Searching among crystals that contain nickel for a chosen elastic constant C12

Which of 12 crystals that contain nickel has an elastic constant C12 of 175 GPa, within 4 GPa? Calculations with PBEsol in VASP, one candidate at a time, can find out. The table below lists the formation energy of each candidate, taken from earlier calculations.

| candidate | structure | formation energy (eV/atom) |
|---|---|---|
| CoNiPt | P3m1 | 0.014 |
| K2NiCl4 | P4/mmm | −1.406 |
| ScNiAs | half-Heusler | −1.034 |
| Y2Ni3S2 | R-3m | −0.882 |
| TiNiGe | half-Heusler | −0.743 |
| NiPdSn2 | P-3m1 | −0.427 |
| Be3Ni | Cu3Au type | −0.275 |
| Al5Ni4Pt | P4/mmm | −0.731 |
| NiAg | P4/mmm | 0.277 |
| TaNiSi4 | R-3m | −0.281 |
| VNiSi | half-Heusler | −0.363 |
| Ni2Si | I4/mmm | −0.437 |

Guided by earlier results for crystals that contain nickel, the search relies on the finding that those with a higher formation energy mostly show a higher elastic constant C12.

1. First up is Y2Ni3S2, with a result of 65 GPa.
2. Below the target, then. Next in line is CoNiPt, chosen for its higher formation energy of 0.014 eV/atom, and it gives 177 GPa.

That matches the target of 175 GPa, so this crystal is the one sought.